Finding the pressure that gives Ag2PdO2 (Immm) a target density

Calculations with PBE in VASP are used to find out at which pressure the density of Ag2PdO2 (Immm) equals 8.26 g/cm³, to within 0.03 g/cm³. Calculations are possible at 0, 2, 4 and 8 GPa. Settings in between these values are not covered.

The search starts at 4 GPa, where the result is 8.65 g/cm³. So far the value is too high. It is known that pressure raises the density, and this points to 0 GPa as the next setting. The run there returns 8.27 g/cm³. That is close enough to the target of 8.26 g/cm³, and the search stops after two runs.